# Locating a crystal with a set band gap among crystals that contain antimony

Calculations with CAM-B3LYP in VASP are made for one candidate at a time to find which of 10 crystals that contain antimony has a band gap of 3.063 eV to within 0.050 eV. The geometries were taken from a previous relaxation with r2SCAN.

The mean atomic mass is already known for all candidates and is listed as follows.

```
candidate          mean atomic mass (u)
Sb2SeO2 (I4/mmm)                     71
Al3SbAsP (Cm)                        51
Al5Ga3Sb4As4 (Cm)                    71
Ga3SbAsP (Cm)                        73
AlGa3Sb4 (P-43m)                     90
B3SbAsP (Cm)                         43
Al2InSbP2 (Imm2)                     59
In3SbAsP (Cm)                        95
Al3Sb2As (Imm2)                      67
ZnAlSbS (R3m)                        62
```

Earlier results for crystals that contain antimony show that those with a higher mean atomic mass mostly have a smaller band gap. This guides the choice of candidates.

First candidate: ZnAlSbS. Calculated band gap: 3.129 eV. Since the result is above target, Al3Sb2As is chosen for its higher mean atomic mass of 67 u. It gives 4.408 eV. Al3Sb2As deviates from the expected trend: its value moved away from the target. Mean atomic mass alone does not determine the outcome. Continuing. Since the result is above target, In3SbAsP is chosen for its higher mean atomic mass of 95 u. It gives 2.583 eV. A straight line through the two latest points meets the target near a mean atomic mass of 88 u, so AlGa3Sb4 (90 u) is chosen. Result: 3.056 eV. The search ends here with this crystal. Total: four runs.